**The volume per atom of ZrCo6Si3Ge3 (P-6m2) as a function of biaxial strain in the (0001) plane, with a search for a target value**

For ZrCo6Si3Ge3 (P-6m2), I want the biaxial strain in the (0001) plane that puts the volume per atom at 12.603 Å³, within 0.030 Å³. The runs use PBEsol in the unnamed plane-wave code. Only the settings -1, 0, +1 and +2 % can be calculated here.

At 0 %, the first result is 12.263 Å³. Because stretching a crystal usually gives it more volume and the current value is too low, the next setting to try is +2 %. It gives 12.622 Å³. With this, the search is done. The result is within the tolerance, and it took two runs.